Films with (11-20) faces screened for a wanted ionisation energy

We searched 11 films with (11-20) faces for one with an ionisation energy of 3.2 eV, within 0.1 eV. Each candidate was calculated in turn with HSE06@PBE in GPAW. Before these calculations, the structures were relaxed with PBE. Earlier calculations give the band gap of every candidate. These values are listed below.

| candidate | crystal structure | film | band gap (eV) |
|---|---|---|---|
| InAgS2(11-20) | R-3m | 7.6 Å | 3.57 |
| Zn2TeSe(11-20) | P3m1 | 8.4 Å | 2.62 |
| MgO(11-20) | P6_3/mmc | 8.8 Å | 4.55 |
| LiNbO2(11-20) | P6_3/mmc | 7.3 Å | 0.89 |
| MgZn3O4(11-20) | P3m1 | 6.6 Å | 3.46 |
| AlGaInAs3(11-20) | P3m1 | 6.2 Å | 1.02 |
| K2PdC2(11-20) | P-3m1 | 7.8 Å | 1.88 |
| ZnSiN2(11-20) | P3m1 | 4.6 Å | 2.49 |
| ZnSe(11-20) | wurtzite | 8.1 Å | 2.99 |
| SiGe3(11-20) | R3m | 4.0 Å, H-capped | 2.65 |
| ZnCdSeS(11-20) | P3m1 | 4.1 Å | 3.43 |

For films with (11-20) faces, earlier results show that the ionisation energy is mostly higher where the band gap is larger. The search made use of this.

MgO(11-20) was calculated first. It gives 6.6 eV. The value is too high. The next candidate, K2PdC2(11-20), has a smaller band gap of 1.88 eV and gives 3.9 eV. The linear estimate for the band gap is 1.19 eV. Among those left, AlGaInAs3(11-20) is closest, at 1.02 eV. Its value is 5.5 eV. For AlGaInAs3(11-20), the value went the wrong way. The band gap alone does not decide the result. To lower the result, we chose LiNbO2(11-20), whose band gap is smaller (0.89 eV). This gives 3.2 eV. This crystal meets the target of 3.2 eV, and the search ends.